**Search over biaxial strain in its plane for a target band gap in WSeS (single layer)**

For WSeS (single layer), the biaxial strain in its plane was sought at which the band gap equalled 1.48 eV to within 0.01 eV. All runs used PBE in SIESTA 5.4.2. Only the settings -1, -0.5, 0, +0.5 and +1 % were available for runs.

A first calculation at 0 % returned 1.60 eV. Too high. A further run at +0.5 % was made to establish the direction and returned 1.55 eV. The last two runs, joined by a straight line, indicated about +1.20 %. At +1 %, the closest available, the result was 1.48 eV. The result met the target of 1.48 eV within the tolerance, so no further runs were made.